Films that contain molybdenum and their densities of states near the Fermi level: finding a match

We're looking among 14 films that contain molybdenum for one with a density of states near the Fermi level of 0.38 states/eV per atom, give or take 0.02 states/eV per atom. Each candidate is calculated with PBEsol in the unnamed plane-wave code, one after the other. From earlier calculations, we already know the mean nearest-neighbour distance of each candidate:

<table>
<tr><th>candidate</th><th>crystal structure</th><th>film</th><th>mean nearest-neighbour distance (Å)</th></tr>
<tr><td>Ta3W5Mo2(100)</td><td>–</td><td>8 Å, Mo at the surface</td><td>2.662</td></tr>
<tr><td>AgMo(010)</td><td>P2_1/m</td><td>8.2 Å</td><td>2.505</td></tr>
<tr><td>Zr3W2MoC6(11-20)</td><td>–</td><td>9 Å, Mo at the surface</td><td>2.136</td></tr>
<tr><td>MoGeC2(11-20)</td><td>P3m1</td><td>8.0 Å</td><td>1.937</td></tr>
<tr><td>TiMo8(100)</td><td>I4/mmm</td><td>9.4 Å</td><td>2.600</td></tr>
<tr><td>CoRuMoB4(001)</td><td>–</td><td>12 Å, Ru at the surface</td><td>1.956</td></tr>
<tr><td>TiMoN2(10-10)</td><td>P-3m1</td><td>12.3 Å</td><td>2.039</td></tr>
<tr><td>HfMoN2(11-20)</td><td>P-6m2</td><td>7.4 Å</td><td>2.092</td></tr>
<tr><td>MoB4(110)</td><td>Immm</td><td>10.1 Å</td><td>1.830</td></tr>
<tr><td>VFeMoB4(001)</td><td>–</td><td>12 Å, V at the surface</td><td>1.941</td></tr>
<tr><td>Mo5As4(110)</td><td>I4/m</td><td>20.3 Å</td><td>2.509</td></tr>
<tr><td>TaWMoP3(11-20)</td><td>P3m1</td><td>4.8 Å</td><td>2.419</td></tr>
<tr><td>MnCoMoB4(001)</td><td>–</td><td>12 Å, Mn at the surface</td><td>1.937</td></tr>
<tr><td>Fe2MoB4(001)</td><td>Immm</td><td>6.2 Å</td><td>1.937</td></tr>
</table>

So for films that contain molybdenum, the earlier results suggest a rule: when the mean nearest-neighbour distance is larger, the density of states near the Fermi level is mostly higher too. We use that to pick candidates. For the first run we take AgMo(010) and get 0.60 states/eV per atom. The result is above the target, so we pick a crystal with a smaller mean nearest-neighbour distance, namely Zr3W2MoC6(11-20) at 2.136 Å, and get 0.58 states/eV per atom. The value is above the target, so we move to MoGeC2(11-20), with its smaller mean nearest-neighbour distance of 1.937 Å. It gives 0.33 states/eV per atom. Using a straight line through the two latest results, we'd want a mean nearest-neighbour distance of about 1.977 Å. Among those left, CoRuMoB4(001) is nearest at 1.956 Å, and its result is 0.34 states/eV per atom. Since that's too low, we look for a larger mean nearest-neighbour distance. For TiMoN2(10-10) the mean nearest-neighbour distance is 2.039 Å, and the result is 0.38 states/eV per atom. That meets the target of 0.38 states/eV per atom within the tolerance, so this crystal is the answer. The search took five runs.